### Screening crystals of space group Pm-3m that contain oxygen for a target effective electron mass

This section reports on a search among 13 crystals of space group Pm-3m that contain oxygen for one with an effective electron mass of 0.184 mₑ, with a tolerance of 0.010 mₑ. Each candidate is calculated in turn with PBE in GPAW 26.7.0. Earlier calculations provide the band gap for every candidate, as set out in the following table.

| candidate | band gap (eV) |
|---|---|
| Li8TeO3 | 1.70 |
| Ba4Se3O | 1.36 |
| Mg3CdO4 | 1.07 |
| Na3IO | 2.01 |
| Sr7CaHf8O24 | 3.75 |
| Li8Te3O | 1.53 |
| Ba3SrO4 | 2.20 |
| Na3BrO | 1.89 |
| Ca3ZnO4 | 1.04 |
| BaSr3O4 | 2.57 |
| Na3AgO | 0.34 |
| Na3AuO | 1.02 |
| Na3ClO | 2.06 |

The choice among the candidates draws on earlier results for crystals of space group Pm-3m that contain oxygen, in which those with a larger band gap mostly also have a larger effective electron mass.

The search started from Sr7CaHf8O24, for which the calculated effective electron mass is 0.492 mₑ. Since the value exceeds the target, the next candidate was chosen with a smaller band gap. This is Li8Te3O, at 1.53 eV, and the result was 0.384 mₑ. The result lies above the target. Accordingly, Na3AgO was selected, whose band gap of 0.34 eV is smaller. Its calculation yielded 0.189 mₑ. As this agrees with the target of 0.184 mₑ, the crystal in question is the one sought, found after three runs.